Search among crystals of space group P4/nmm for a target effective electron mass

Which of 11 crystals of space group P4/nmm has an effective electron mass of 0.230 mₑ, within 0.010 mₑ? Effective electron mass is calculated for one candidate at a time with PBEsol in FLEUR MaX-R8.1.

The table lists the band gap of every candidate, taken from earlier calculations.

| candidate | band gap (eV) |
|---|---|
| CsNaS | 2.53 |
| BaClF | 5.22 |
| SrIF | 4.33 |
| NaLiSe | 2.40 |
| BaCuSeF | 1.33 |
| BaBrF | 4.66 |
| SrZnNF | 1.37 |
| KMgP | 1.76 |
| BaIF | 3.76 |
| CsRbSe | 1.82 |
| SrZnAsF | 0.69 |

Earlier results for crystals of space group P4/nmm show that those with a larger band gap mostly have a larger effective electron mass. This guides the choice of candidates.

Candidate 1: BaIF, result 0.464 mₑ.

Since the value is above the target, SrZnAsF is chosen for its smaller band gap (0.69 eV). Result: 0.222 mₑ.

The crystal sought has been found, after two runs.